We look among 11 crystals of space group Cmmm for a mean nearest-neighbour distance of 1.814 Å within 0.040 Å, calculating one candidate after another with r2SCAN+D3(BJ) in the unnamed code. Known mean atomic mass of each candidate:

| candidate | mean atomic mass (u) |
|---|---|
| TiNb | 70.39 |
| BaSrHf2O6 | 67.79 |
| Ta2CuRu | 131.63 |
| SiGeO4 | 27.45 |
| WSiO4 | 45.99 |
| NbW | 138.37 |
| BaSrO4 | 48.16 |
| IrRuO4 | 59.55 |
| SiSn3O8 | 42.68 |
| Zr3HfO8 | 48.35 |
| HfGeO4 | 52.52 |

In earlier results for crystals of space group Cmmm, mean atomic masses and mean nearest-neighbour distances mostly rise together, a higher mean atomic mass going with a larger mean nearest-neighbour distance. This guides the choice.

For Ta2CuRu, tried first, the mean nearest-neighbour distance comes out at 2.735 Å. Too high. Next is HfGeO4, whose mean atomic mass is lower (52.52 u). Result: 1.927 Å. Linear estimate from the last two results: mean atomic mass about 41.46 u. Closest remaining: SiSn3O8 at 42.68 u, result 1.900 Å. Above the target, so a lower mean atomic mass is needed: SiGeO4, at 27.45 u, gives 1.799 Å. This crystal is therefore the answer, found after four runs.